## A crystal with a set effective hole mass, chosen from crystals of space group P3m1

Among 14 crystals of space group P3m1, the aim is to find a crystal with an effective hole mass of 0.30 mₑ, within 0.02 mₑ. The calculations use r2SCAN in the unnamed code and treat one candidate at a time. Earlier calculations provide the band gap for every candidate, as listed in the table.

| candidate | band gap (eV) |
|---|---|
| Zn3PbS4 | 0.963 |
| In4AsP3 | 0.742 |
| MgCd3Te2Se2 | 0.990 |
| Al2GaP3 | 1.875 |
| Y3Sc2InN6 | 0.871 |
| Zn3CdS4 | 2.091 |
| MgZn2CdS4 | 2.193 |
| Y3ScAl4In4N12 | 1.972 |
| Al2GaB3As6 | 0.421 |
| BeCd5Se3S3 | 1.103 |
| ZrZnN2 | 2.484 |
| AlGa2In3As6 | 0.352 |
| Al6Sb2AsP3 | 0.596 |
| Sr4AlGa3Si4H4 | 0.675 |

Among crystals of space group P3m1, a larger band gap has mostly gone with a larger effective hole mass in earlier results, and the search uses this as a guide.

The search starts with AlGa2In3As6, which gives an effective hole mass of 0.11 mₑ.

With the value too low, a candidate with a larger band gap follows. MgCd3Te2Se2, whose band gap is 0.990 eV, gives 0.34 mₑ.

According to a straight line through the last two results, a band gap of about 0.879 eV should meet the target. The closest of the remaining crystals is Y3Sc2InN6, with 0.871 eV, which gives 0.45 mₑ.

With Y3Sc2InN6, the result moved in the wrong direction, so the band gap does not fully determine the outcome. The search continues from here. With the value too high, a candidate with a smaller band gap follows. Al2GaB3As6, whose band gap is 0.421 eV, gives 0.26 mₑ.

The last two results, joined by a straight line, point to a band gap of about 0.516 eV. Running Al6Sb2AsP3 (0.596 eV), the nearest remaining, gives 0.29 mₑ.

With this, the search has found the crystal it was looking for after five runs.